### Screening crystals that contain nitrogen for a target density

The question is which of 13 crystals that contain nitrogen has a density of 16.300 g/cm³, within 0.600 g/cm³. I calculate the density with LDA in GPAW 26.7.0, one candidate at a time. Known values of the mean atomic mass for all candidates:

<table>
<tr><th>candidate</th><th>structure</th><th>mean atomic mass (u)</th></tr>
<tr><td>Be2SiSnN4</td><td>Aem2</td><td>27.6</td></tr>
<tr><td>Li2CN2</td><td>I4/mmm</td><td>10.8</td></tr>
<tr><td>WN</td><td>rock salt</td><td>98.9</td></tr>
<tr><td>TiW2N3</td><td>P-6m2</td><td>76.3</td></tr>
<tr><td>CaCN2</td><td>R-3m</td><td>20.0</td></tr>
<tr><td>TaNbVN3</td><td>P3m1</td><td>61.1</td></tr>
<tr><td>TaW2N3</td><td>P-6m2</td><td>98.4</td></tr>
<tr><td>Ge3N4</td><td>I-43d</td><td>39.1</td></tr>
<tr><td>Si2N2O</td><td>Cmc2_1</td><td>20.0</td></tr>
<tr><td>Sr2ZnN2</td><td>I4/mmm</td><td>53.7</td></tr>
<tr><td>Ge2N2O</td><td>Cmc2_1</td><td>37.9</td></tr>
<tr><td>HfN</td><td>NiAs type</td><td>96.2</td></tr>
<tr><td>NaTaN2</td><td>R-3m</td><td>58.0</td></tr>
</table>

My choice follows a trend from earlier results for crystals that contain nitrogen: a higher mean atomic mass mostly means a higher density.

1. The first calculation, for CaCN2, gives a density of 2.426 g/cm³.
2. Since the result is below the target, I picked a crystal with a higher mean atomic mass: WN, at 98.9 u. It gives 16.799 g/cm³.

This is the crystal I was looking for, so the search ends here.